**Search among crystals that contain gallium for a target minimum direct gap**

Target: a minimum direct gap of 1.867 eV (within 0.050 eV) among 10 crystals that contain gallium. Candidates are calculated one at a time with optB88-vdW using SIESTA 5.4.2. All crystal structures are those relaxed with PBEsol before the present runs. The mean atomic mass is already known for each candidate:

```
candidate             mean atomic mass (u)
AlGa3O6 (R3)                            33
AlGa4N5 (R-3m)                          38
Y3Ga2InN6 (P3m1)                        50
GaP (wurtzite)                          50
GaIn2P3 (P3m1)                          65
Sr6GaAs5 (P6_3/mcm)                     81
AlGa2InO6 (Cm)                          38
Y2GaBN4 (Pm)                            39
Sr4AlGa3Si4H4 (P3m1)                    44
Ga4As3P (R3m)                           67
```

In earlier results for crystals that contain gallium, those whose mean atomic mass is higher mostly have a smaller minimum direct gap. The selection follows this rule, restricted to crystals that contain gallium.

The search begins with Ga4As3P, whose minimum direct gap comes out at 0.654 eV. Too low: the search moves to a lower mean atomic mass, choosing Sr4AlGa3Si4H4 (44 u). The result is 1.089 eV. The result falls short of the target. Next is AlGa3O6, whose mean atomic mass is lower at 33 u, and it gives 3.514 eV. A linear estimate through the last two points gives a mean atomic mass of about 40 u, so Y2GaBN4, at 39 u, is next. It yields 1.894 eV. This matches the target of 1.867 eV within the tolerance, so the crystal is the one looked for.